**A worked search: the minimum direct gap of crystals of three elements**

In this example we had 10 crystals of three elements and wanted to find one with a minimum direct gap of 5.45 eV, within 0.20 eV. We calculated the minimum direct gap with HSE06@PBE in GPAW, one candidate at a time. All structures had been relaxed with PBEsol before we ran the calculations described here. Before starting, we collected the known mean atomic mass of each candidate in a table.

```json
[
  {"candidate": "Be3B2O6", "structure": "P4_2/mnm", "mean atomic mass (u)": 13.15},
  {"candidate": "BaCaS2", "structure": "R-3m", "mean atomic mass (u)": 60.38},
  {"candidate": "La5YO9", "structure": "Cm", "mean atomic mass (u)": 61.83},
  {"candidate": "SrClF", "structure": "P6_3/mmc", "mean atomic mass (u)": 47.36},
  {"candidate": "Si3SnO8", "structure": "C2", "mean atomic mass (u)": 27.58},
  {"candidate": "NaLiS2", "structure": "C2/m", "mean atomic mass (u)": 23.51},
  {"candidate": "Ca2PI", "structure": "R-3m", "mean atomic mass (u)": 59.51},
  {"candidate": "Cs2PtF6", "structure": "Fm-3m", "mean atomic mass (u)": 63.88},
  {"candidate": "Ba2PI", "structure": "R-3m", "mean atomic mass (u)": 108.13},
  {"candidate": "Zn3Te2Se", "structure": "Imm2", "mean atomic mass (u)": 88.39}
]
```

Among crystals of three elements, a higher mean atomic mass had mostly gone together with a smaller minimum direct gap in earlier results. This pattern helped us decide which candidate to try.

1. The first candidate was Cs2PtF6, and its minimum direct gap came out as 4.92 eV.
2. This was too low, so next we chose a crystal with a lower mean atomic mass: Ca2PI, whose mean atomic mass is 59.51 u. It gave 2.77 eV.
3. The calculation for Ca2PI moved away from the target. This went against the rule of thumb, so the mean atomic mass did not tell the whole story. The search continued. We were below the target. Following the rule of thumb, we tried Si3SnO8, whose mean atomic mass of 27.58 u is lower. The result was 5.43 eV.

This crystal met the target of 5.45 eV within the tolerance, so we stopped.